A target surface energy among films with (0001) faces

Using PET-OMat-S in UPET, we work through 13 films with (0001) faces, one at a time, in search of a surface energy of 1.8 J/m² within 0.1 J/m².

Previous calculations already determine the mean nearest-neighbour distance for every candidate, which the table summarises.

```json
[
  {"candidate": "Mn3Ir(0001)", "crystal structure": "P6_3/mmc", "film": "8.1 Å", "mean nearest-neighbour distance (Å)": 2.4632},
  {"candidate": "TiNiO3(0001)", "crystal structure": "R-3", "film": "13.6 Å", "mean nearest-neighbour distance (Å)": 1.8818},
  {"candidate": "AlN(0001)", "crystal structure": "P6_3/mmc", "film": "8.4 Å", "mean nearest-neighbour distance (Å)": 1.9142},
  {"candidate": "Li2MgPb(0001)", "crystal structure": "P6_3/mmc", "film": "17.3 Å", "mean nearest-neighbour distance (Å)": 2.8793},
  {"candidate": "Ge(0001)", "crystal structure": "hcp", "film": "10.0 Å", "mean nearest-neighbour distance (Å)": 2.8580},
  {"candidate": "Al3Ni2(0001)", "crystal structure": "P-3m1", "film": "4.9 Å", "mean nearest-neighbour distance (Å)": 2.4287},
  {"candidate": "In(0001)", "crystal structure": "R-3m", "film": "14.2 Å", "mean nearest-neighbour distance (Å)": 3.3482},
  {"candidate": "MnZn3(0001)", "crystal structure": "P6_3/mmc", "film": "8.7 Å", "mean nearest-neighbour distance (Å)": 2.6736},
  {"candidate": "CuAu2(0001)", "crystal structure": "P-3m1", "film": "19.9 Å", "mean nearest-neighbour distance (Å)": 2.6735},
  {"candidate": "Te(0001)", "crystal structure": "P3_121", "film": "7.9 Å", "mean nearest-neighbour distance (Å)": 2.8100},
  {"candidate": "LiZn3(0001)", "crystal structure": "P6_3/mmc", "film": "4.4 Å", "mean nearest-neighbour distance (Å)": 2.7120},
  {"candidate": "Rb3As(0001)", "crystal structure": "P6_3/mmc", "film": "10.9 Å", "mean nearest-neighbour distance (Å)": 3.6353},
  {"candidate": "CrSn2(0001)", "crystal structure": "P6_222", "film": "12.4 Å", "mean nearest-neighbour distance (Å)": 2.8733}
]
```

The choice follows a trend from earlier results for films with (0001) faces: where the mean nearest-neighbour distance is larger, the surface energy is mostly lower.

1. The first candidate is AlN(0001), and its surface energy comes out as 0.8 J/m².
2. The value falls short of the target, so we move to TiNiO3(0001), whose mean nearest-neighbour distance of 1.8818 Å is smaller. It gives 1.8 J/m².

This crystal is the one the search looks for, so it ends here.